## CdS (zinc blende): setting the density by biaxial strain in the (111) plane

For CdS (zinc blende), runs with PBEsol in VASP search for the biaxial strain in the (111) plane that brings the density to 4.785 g/cm³, within 0.008 g/cm³. Runs are possible only at 0, +1, +2 and +3 %.

With 0 % as the starting point, the value is 4.836 g/cm³. Next is +1 %, chosen because stretching a crystal usually lowers its density and the value so far is too high. It gives 4.784 g/cm³. This falls within the tolerance, so the search for 4.785 g/cm³ ends with two runs.